The aim is to find the pressure at which the mean nearest-neighbour distance of TiPbTeO2 (I4mm) equals 2.2215 Å to within 0.0040 Å. I use PBEsol calculations carried out with the unnamed code. For this question I was limited to 0, 5, 10 and 20 GPa.

At 5 GPa, the first calculation yields 2.2795 Å. At this point my result was too high. It is known that pressure usually brings the atoms closer together, so the next setting I chose was 10 GPa, and it yielded 2.2569 Å. A linear estimate from the last two points gives about 17.8 GPa. I therefore run at 20 GPa, the nearest available setting, and get 2.2211 Å. This is close enough to 2.2215 Å to meet the tolerance, and I stopped there.